# Target elastic constant C33 among crystals that contain strontium

An elastic constant C33 of 278.1 GPa, within 7.0 GPa, is looked for among 10 crystals that contain strontium. Candidates are calculated singly with MACE-MPA-0 in MACE. For reference, mean nearest-neighbour distance is listed below for all candidates, taken from calculations made earlier.

```json
[
  {"candidate": "Sr3NbGaO7 (I4mm)", "mean nearest-neighbour distance (Å)": 2.11},
  {"candidate": "SrZrTeO2 (P4/mmm)", "mean nearest-neighbour distance (Å)": 2.49},
  {"candidate": "BaSr3Sb2O (I4mm)", "mean nearest-neighbour distance (Å)": 2.93},
  {"candidate": "Sr2NbBiO6 (P4/mmm)", "mean nearest-neighbour distance (Å)": 2.26},
  {"candidate": "SrHfO2 (R3m)", "mean nearest-neighbour distance (Å)": 2.14},
  {"candidate": "Sr3Ga2Se6 (I4/mmm)", "mean nearest-neighbour distance (Å)": 2.66},
  {"candidate": "CsSrI2Cl (P4/mmm)", "mean nearest-neighbour distance (Å)": 3.30},
  {"candidate": "SrCu3AuSb2 (R3m)", "mean nearest-neighbour distance (Å)": 2.76},
  {"candidate": "SrAl2SnO6 (P-3m1)", "mean nearest-neighbour distance (Å)": 1.94},
  {"candidate": "SrNbSeO2 (P4/mmm)", "mean nearest-neighbour distance (Å)": 2.34}
]
```

The candidates were chosen with the help of a trend seen in earlier results for crystals that contain strontium: where the mean nearest-neighbour distance is larger, the elastic constant C33 is mostly lower. First, SrZrTeO2 is tried, giving 160.6 GPa. The result is below the target. SrAl2SnO6, whose mean nearest-neighbour distance is smaller (1.94 Å), is calculated next, and 273.2 GPa is obtained. The target of 278.1 GPa is met within the tolerance, so this crystal is the one that was looked for.